To identify which of 12 crystals that contain germanium has a minimum direct gap of 1.2 eV, within 0.1 eV, candidates are calculated singly with G0W0@PBE in ABINIT. The crystal structures had been relaxed beforehand with PBE.

For every candidate, the mean atomic mass is known in advance, as listed here.

\begin{tabular}{lr}
\hline
candidate & mean atomic mass (u) \\
\hline
SiGeO4 (F-43m) & 27.45 \\
CsGeI2Br (Pmmm) & 107.85 \\
GePbI4 (C2/m) & 131.24 \\
TiGeO3 (P4mm) & 33.70 \\
GeSnO4 (P-4m2) & 42.56 \\
Ge2Se3S (C2) & 69.04 \\
CsGeCl3 (R3m) & 62.38 \\
CsGeI3 (cubic perovskite) & 117.25 \\
GeS (R3m) & 52.34 \\
Si3Ge (P-4m2) & 39.22 \\
SiGeO4 (Cmmm) & 27.45 \\
GeSnO3 (Amm2) & 47.87 \\
\hline
\end{tabular}

Earlier results for crystals that contain germanium show that a higher mean atomic mass mostly comes with a smaller minimum direct gap. This trend guides the choice of candidates. Candidate 1 is CsGeCl3, and the result is 3.8 eV. This is above the target, so the next candidate has a higher mean atomic mass: CsGeI3, with a mean atomic mass of 117.25 u. It gives 1.1 eV. The search ends here, since this crystal meets the target within the tolerance.